**Selecting a crystal from films that contain tin by its work function**

Using PBEsol in VASP, I calculate the work function of 14 films that contain tin one at a time until one reaches 5.45 eV within 0.06 eV. The table gives the mean nearest-neighbour distance of each candidate, taken from earlier calculations.

| candidate | crystal structure | film | mean nearest-neighbour distance (Å) |
|---|---|---|---|
| Zn2Ni3Sn2(001) | C2/m | 14.1 Å | 2.4493 |
| Al2Sn2BrN4Cl(100) | – | 7 Å, Cl at the surface | 1.9854 |
| MgCuSn(110) | half-Heusler | 6.5 Å | 2.6228 |
| InAg9Sn2(10-10) | – | 8 Å, Sn at the surface | 2.8268 |
| Mg2SiSnN4(100) | I-4 | 7.1 Å | 1.8549 |
| CoAg2Sn(100) | P4/nmm | 4.1 Å | 2.5694 |
| Mg2ZnNiSn2(11-20) | R3m | 6.5 Å | 2.5981 |
| InSn(010) | C2/m | 9.9 Å | 3.1388 |
| Cu2SnBi(11-20) | P-6m2 | 6.4 Å | 2.6021 |
| Al2Sn(100) | – | 9 Å, Al at the surface | 2.9057 |
| SrSnP(100) | P4/nmm | 8.6 Å | 2.6224 |
| ZnSnN2(11-20) | P-6m2 | 3.6 Å | 2.0189 |
| IrSnO4(110) | I4_1md | 4.6 Å | 1.9585 |
| NiAu2Sn3(110) | – | 15 Å, Ni at the surface | 2.7523 |

The choice follows what earlier results show for films that contain tin, namely that the work function tends to fall as the mean nearest-neighbour distance rises. My first run is for InSn(010), and the result is 3.99 eV. The result is below the target. Next is Zn2Ni3Sn2(001), with a smaller mean nearest-neighbour distance of 2.4493 Å, which gives 4.31 eV. Too low, so I move to a smaller mean nearest-neighbour distance and pick Mg2SiSnN4(100) (1.8549 Å). The result is 5.42 eV. The result lies within the tolerance, so this crystal is the one sought.